Question: at which strain along [110] under uniaxial stress does the minimum direct gap of GaP (zinc blende) reach 2.66 eV, within 0.02 eV? Calculations with G0W0@LDA in ABINIT 10.8.3 answer it. These calculations use structures relaxed earlier with PBEsol. Runs are possible only at 0, +1.5, +3 and +4.5 %.

A run at +1.5 % opens the search with 2.53 eV.

The result falls short of the target. With one run the direction is unknown, so the next run uses 0 %, which gives 2.66 eV. This lies within the tolerance, so the search ends after two runs.